### A step-by-step screen of crystals that contain gallium for a wanted formation energy

The task is to pick out, from 11 crystals that contain gallium, one that has a formation energy of -0.27 eV/atom within 0.04 eV/atom. We calculate the formation energy for a single candidate at a time with PBE+D3(BJ), run in SIESTA. The table below lists the volume per atom of all candidates, taken from calculations done earlier.

| candidate | structure | volume per atom (Å³) |
|---|---|---|
| AlGa3Sb4 | Cm | 29.4 |
| AlGa2N3 | R3 | 11.3 |
| GaInAsP | I2_12_12_1 | 24.5 |
| GaInAsN | I2_12_12_1 | 19.3 |
| AlGaIn2Se6 | P-6m2 | 25.0 |
| Ga2SbP | P-4m2 | 24.6 |
| Ga5InAs5P | Cm | 23.7 |
| Ga2TeSe | P-6m2 | 27.9 |
| Ga4Se3S | Cm | 23.8 |
| Mg2Al3GaO8 | R-3m | 9.9 |
| GaAgCl4 | C2/m | 23.2 |

For crystals that contain gallium, earlier results suggest that a larger volume per atom usually goes together with a higher formation energy. This gives us a useful hint about which candidate to try next.

We begin with Ga2SbP, whose formation energy comes out as -0.19 eV/atom.

This is too high, so we next try a crystal with a smaller volume per atom: Ga4Se3S, whose volume per atom is 23.8 Å³. It gives -0.64 eV/atom.

That falls short of the target, so we move to a larger volume per atom and calculate GaInAsP (24.5 Å³). The result is -0.26 eV/atom.

This crystal therefore meets the target of -0.27 eV/atom within the tolerance, and the search stops after three runs.